### In-plane stress of CaCl2 (Pnnm) as a function of biaxial strain in the (010) plane

Calculations with UPET 0.3.1 at the PET-OMAD-S level are used to find the biaxial strain in the (010) plane at which CaCl2 (Pnnm) has an in-plane stress of 0.71 GPa ± 0.06 GPa. The data set contains runs at -2.4, -1.2, +1.2 and +2.4 % and at no other settings.

The search starts at +1.2 %, which gives 0.30 GPa. The current value is too low. Since more stretching needs more tensile stress, the next setting is +2.4 %, which gives 0.74 GPa.

This value meets the target within the tolerance, and the search is finished after two runs. Interpolating between the calculated points gives about +2.32 % for exactly 0.71 GPa.